Among 12 crystals of space group Cm, we look for one with a volume per atom of 22.204 Å³ ± 0.600 Å³. Candidates are calculated one by one with r2SCAN in VASP 6.6.1. The candidates and their known mean atomic masses:

```
candidate       mean atomic mass (u)
MgSi2SnN4                         32
InB4Sb5                           77
Ti3N2O3                           27
V4GeSn3                           79
MgZn7O8                           38
Mg2Zn3O5                          32
VCrB2                             31
Y3Sc4N7                           39
InAlSb2                           96
Ge2Bi2S5                          80
Al3GaIn2Sb3As3                    81
MgZn2CdSeS3                       55
```

In earlier results on crystals of space group Cm, the volume per atom was mostly larger for those with a higher mean atomic mass. This trend guides the choice.

Al3GaIn2Sb3As3 is calculated first and gives 27.754 Å³. The result lies above the target. A crystal with a lower mean atomic mass comes next, MgZn2CdSeS3 (55 u), and gives 22.463 Å³. With this result, the crystal fits the target of 22.204 Å³, and no further candidates are needed. The search took two runs.